Calculations with optB88-vdW, carried out in CP2K 2026.2, are used to find the share of Cu replaced by Zn that brings the maximum gap near the Fermi level of AlGaCu2S4 (I-42m) to 0.75 eV, within 0.02 eV. The geometries used here come from an earlier relaxation with r2SCAN. Runs exist for 0, 6.25, 10 and 25 % only.

A first calculation at 6.25 % returns 0.78 eV. Since one run cannot show the direction, a second is made at 10 % after this high value. It returns 0.74 eV. That result meets the target of 0.75 eV within the tolerance, so no further runs are needed.